We search 9 crystals of space group Pmc2_1 for one with a minimum direct gap of 1.648 eV, within 0.050 eV, and calculate each candidate in turn with LDA in SIESTA 5.4.2.

The table below lists the mean nearest-neighbour distance of each candidate from earlier calculations.

| candidate | mean nearest-neighbour distance (Å) |
|---|---|
| ZnCdTe2 | 2.663 |
| CdTiO3 | 1.988 |
| AlInP2 | 2.400 |
| InAlSb2 | 2.687 |
| LiHS | 1.738 |
| W2TeSe3 | 2.566 |
| MgZnSe2 | 2.467 |
| MgCdTe2 | 2.771 |
| AgHS | 1.753 |

For crystals of space group Pmc2_1, earlier results link a larger mean nearest-neighbour distance to a smaller minimum direct gap in most cases, and we pick candidates accordingly. Our first calculation, for LiHS, yields 3.015 eV. The result is too high. Next comes W2TeSe3, whose mean nearest-neighbour distance is larger at 2.566 Å, and it yields 1.015 eV. A straight line through the last two results puts the target at a mean nearest-neighbour distance of about 2.304 Å. Of the crystals left, AlInP2 comes nearest, with 2.400 Å. It gives 1.595 eV. We need a higher result, so we take CdTiO3, with a smaller mean nearest-neighbour distance of 1.988 Å. The calculation gives 2.242 eV. After four runs, no remaining candidate has a mean nearest-neighbour distance between 1.988 Å and 2.400 Å, which is where the results and the search rule put the wanted crystal. The closest result comes from AlInP2, with 1.595 eV.